For LiLa4AuO8 (Cmmm), we look for the strain along [001] under uniaxial stress at which the effective hole mass comes to 3.97 mₑ, within 0.01 mₑ. Each run is a calculation with PBE in VASP 6.6.1. The crystal structures were relaxed beforehand with PBEsol, a different method from the one used for these values. Calculations are available only at the following settings: 0, +1.5, +3 and +4.5 %.

The search begins at 0 %, where the result is 4.06 mₑ. Since the first run already sat at one end of the range of settings and its value was too high, the remaining candidates all lie on one side of it. Of these, +3 % comes next, and it gives 4.02 mₑ. Since the last step helped but did not go far enough, the next run is at +4.5 %. It gives 3.97 mₑ. The result lies within the tolerance, so no further runs are needed.